Which of 14 films with (100) faces that contain tin has a surface energy of 0.98 J/m², within 0.04 J/m²? The search answers this by calculating one candidate at a time with PET-OMat-S in UPET. Previous calculations provide the mean nearest-neighbour distance of all candidates. The table below lists them.

\begin{tabular}{lrrr}
\hline
candidate & crystal structure & film & mean nearest-neighbour distance (Å) \\
\hline
Au9HgSn2(100) & C2 & 13.1 Å & 2.827 \\
InSnBi(100) & I4mm & 9.0 Å & 3.215 \\
ZrCuSn2(100) & P4/nmm & 8.3 Å & 2.760 \\
Cd2SnTe3(100) & I4/mmm & 8.8 Å & 2.910 \\
CrSnO4(100) & Cmmm & 13.0 Å & 1.941 \\
NiRuSiSn(100) & Pmn2\_1 & 5.5 Å & 2.363 \\
GeSn4Te5(100) & I4 & 4.9 Å & 2.861 \\
BaAu2Sn2(100) & P4/nmm & 4.8 Å & 2.892 \\
PdPtSn8(100) & C222 & 12.9 Å & 2.748 \\
Si2Ge2SnC(100) & Imm2 & 3.8 Å & 2.060 \\
Cu3Sn(100) & Pmmn & 8.7 Å & 2.626 \\
La2Ni2Sn(100) & P4/mbm & 3.7 Å & 2.540 \\
SnPb2Te2Se(100) & Imm2 & 6.7 Å & 3.032 \\
SnO2(100) & rutile & 7.2 Å & 2.050 \\
\hline
\end{tabular}

Among films with (100) faces that contain tin, a larger mean nearest-neighbour distance mostly goes with a lower surface energy. The search uses this to pick candidates.

PdPtSn8(100) is calculated first. It gives 0.63 J/m². The target is higher than this. A smaller mean nearest-neighbour distance is needed. NiRuSiSn(100), with 2.363 Å, yields 1.61 J/m². By a straight line through the last two points, the target lies near a mean nearest-neighbour distance of 2.611 Å. Of the candidates left, Cu3Sn(100) is closest, with 2.626 Å. It yields 0.96 J/m². The tolerance is met. The search ends after three runs.